## Selecting a crystal by its minimum direct gap from among crystals of three elements

Which of the 12 crystals of three elements reaches a minimum direct gap of 1.315 eV, within 0.200 eV? The candidates are calculated in turn with PBEsol, using CP2K. The table below lists the mean nearest-neighbour distance of every candidate, taken from earlier calculations.

```
candidate         structure  mean nearest-neighbour distance (Å)
LaTaO4                I-4m2                                2.027
LaAlO3                 Imma                                2.020
LaYS3                  P3m1                                2.769
CsMgF3     cubic perovskite                                2.282
NaTaN2                 R-3m                                2.195
Hf3TiO8                Amm2                                1.992
Hf2As2S               P-3m1                                2.608
Ba2BrN                 R-3m                                2.968
Li2SiO3              Cmc2_1                                1.734
BaCaS2                 R-3m                                2.952
Al4GaAs5                I-4                                2.478
YAlN2                  P3m1                                1.987
```

For crystals of three elements, earlier results indicate that a larger mean nearest-neighbour distance mostly goes with a smaller minimum direct gap, and the choice of candidates is guided by this.

The calculation for BaCaS2, the first candidate, yields 2.312 eV. This is too high, so a crystal with a larger mean nearest-neighbour distance is chosen next: Ba2BrN, with a mean nearest-neighbour distance of 2.968 Å. It gives 1.205 eV. With this value the target of 1.315 eV is met within the tolerance, and this crystal is taken as the one sought.